For AlInAsP (Pmm2), the question is which biaxial strain in the (001) plane brings the mean nearest-neighbour distance to 2.442 Å, within 0.001 Å. This is answered by calculations with PBEsol in Quantum ESPRESSO 7.5. Runs are limited to -1.5, -1, -0.5 and 0 %, and no intermediate settings are available.

Starting at -0.5 %, we obtain 2.446 Å. So far the value is too high. It is known that stretching a crystal usually moves its atoms apart. The search therefore moves to -1.5 %, which gives 2.438 Å. Drawing a straight line through the two most recent points gives about -1.00 % for the target. The closest setting we can use is -1 %, and it yields 2.442 Å. With this, the target of 2.442 Å is met within the tolerance, and the search stops here.